The question addressed here is at which biaxial strain in the (001) plane the mean nearest-neighbour distance of Hf2CdAg (P4mm) reaches 2.936 Å, within 0.001 Å. It is answered by PET-OMAD-S calculations in UPET. Calculations can be carried out only at -1.5, 0, +1.5 and +3 %.

At -1.5 %, the first calculation yields 2.954 Å. The search began at an extreme of the available settings. The value obtained there was too high, which leaves only settings on one side. Of these, 0 % is taken next and gives 2.947 Å. The straight line through the two most recent results meets the target at roughly +2.4 %. At +3 %, the nearest setting that can be used, the calculation gives 2.936 Å. Since this is within the tolerance, the search terminates here, having required three runs.